### Screening of crystals with the rock-salt structure with respect to elastic constant C44

Among 8 crystals with the rock-salt structure, the one with an elastic constant C44 of 17.0 GPa, within 3.0 GPa, was sought. The elastic constant C44 was calculated for one candidate at a time at the MS2 level with GPAW.

For each candidate, the mean nearest-neighbour distance obtained in earlier calculations is summarized in the table below.

| candidate | mean nearest-neighbour distance (Å) |
|---|---|
| CeS | 2.8228 |
| TaC | 2.2237 |
| PbSe | 3.0612 |
| NiO | 2.0943 |
| PbTe | 3.2172 |
| GeS | 2.6899 |
| LaS | 2.9302 |
| ZnO | 2.1356 |

For crystals with the rock-salt structure, earlier results indicate that the elastic constant C44 is mostly lower when the mean nearest-neighbour distance is larger. This relation was applied in selecting the candidates.

The search was started with CeS, giving 26.1 GPa. As the value was too high, PbSe was taken next because of its larger mean nearest-neighbour distance of 3.0612 Å. A value of 17.2 GPa was obtained. Since this result lies within the tolerance, the search was concluded with this crystal.